Which of 10 crystals of space group I4/mmm had an isotopically pure lattice thermal conductivity at 300 K of 14.9 W/(m K), within 0.6 W/(m K)? The isotopically pure lattice thermal conductivity at 300 K was calculated for one candidate at a time with PBEsol in Quantum ESPRESSO 7.5. Earlier calculations had already given the transverse speed of sound of each candidate, as listed below.

| candidate | transverse speed of sound (km/s) |
|---|---|
| K2MgF4 | 3.090 |
| Cs2HgO2 | 1.248 |
| Na2HgO2 | 1.988 |
| Sr2HgN2 | 2.386 |
| Sr2ZnN2 | 2.793 |
| Ba2ZnN2 | 2.127 |
| Mg2ZnO3 | 4.704 |
| Sc2InN3 | 4.748 |
| Ca2ZnN2 | 3.610 |
| Rb2HgO2 | 1.503 |

For crystals of space group I4/mmm, earlier results suggested that a higher transverse speed of sound usually meant a higher isotopically pure lattice thermal conductivity at 300 K, so the search followed that lead.

The calculation for Na2HgO2, the first candidate, gave 5.2 W/(m K). Too low, and the search moved to a higher transverse speed of sound, choosing Ca2ZnN2 (3.610 km/s), which gave 12.1 W/(m K). The value was too low, pointing to a higher transverse speed of sound. The next candidate, Mg2ZnO3 with 4.704 km/s, gave 18.4 W/(m K). Here the trail went cold. The wanted crystal, going by the results and the rule that had shaped the search, needed a transverse speed of sound between 3.610 km/s and 4.704 km/s. Every candidate still waiting to be tried fell outside those bounds. Of all the crystals computed, Ca2ZnN2's value of 12.1 W/(m K) had been the closest.